There are 12 crystals of space group Imm2 that contain oxygen to choose from. The aim is a Debye temperature of 426 K, within 9 K. Candidates are calculated one after the other with MACE-MPA-0 in MACE.

The table below gives the volume per atom of each candidate, taken from earlier calculations.

| candidate | volume per atom (Å³) |
|---|---|
| MgZn4O5 | 12.370 |
| In4AgAu3O8 | 15.583 |
| HfTi2NbO8 | 11.721 |
| MgZn6O7 | 12.386 |
| ScGa2InO6 | 11.691 |
| Hf2Ti4TaNbO16 | 11.661 |
| NaLaRu2O6 | 12.040 |
| CaZn6O7 | 13.088 |
| Mg2Zn2CdO5 | 13.147 |
| BaTiSnPbO6 | 15.185 |
| Zn6CdO7 | 12.979 |
| SiGe2SnO8 | 9.962 |

For crystals of space group Imm2 that contain oxygen, earlier results indicate that the volume per atom and the Debye temperature tend to move in opposite directions. This informs which candidate to try. We begin with HfTi2NbO8. The result is 521 K. The value is too high. A larger volume per atom is called for, so Zn6CdO7 comes next (12.979 Å³). The result is 363 K. On a linear estimate, the target corresponds to a volume per atom of about 12.477 Å³. The nearest remaining candidate is MgZn6O7, with a volume per atom of 12.386 Å³. It yields 418 K. The result matches the target of 426 K. This crystal is the one sought.